To identify a crystal with a volume per atom of 20.381 Å³ (tolerance 0.300 Å³) among 8 crystals of space group Cmcm, rVV10 calculations were run in the unnamed plane-wave code for one candidate at a time. Known values of the mean atomic mass for all candidates were as follows.

<table>
<tr><th>candidate</th><th>mean atomic mass (u)</th></tr>
<tr><td>MoO3</td><td>36.0</td></tr>
<tr><td>TaSe5</td><td>96.0</td></tr>
<tr><td>NbS2</td><td>52.3</td></tr>
<tr><td>AuC2N3</td><td>43.8</td></tr>
<tr><td>MgS</td><td>28.2</td></tr>
<tr><td>B3P2N</td><td>18.1</td></tr>
<tr><td>AgC2N3</td><td>29.0</td></tr>
<tr><td>CuC2N3</td><td>21.6</td></tr>
</table>

Earlier results for crystals of space group Cmcm had shown a tendency for those with a higher mean atomic mass to have a larger volume per atom as well, and the search made use of this. A first calculation for MoO3 yielded a volume per atom of 12.849 Å³. As the last result was too low, the search moved to a higher mean atomic mass and took TaSe5 (96.0 u), giving 25.704 Å³. Since the value exceeded the target, the next candidate had a lower mean atomic mass. This was NbS2 (52.3 u), which gave 20.199 Å³. This value agreed with the target of 20.381 Å³ within the tolerance, and the crystal was taken as the one sought.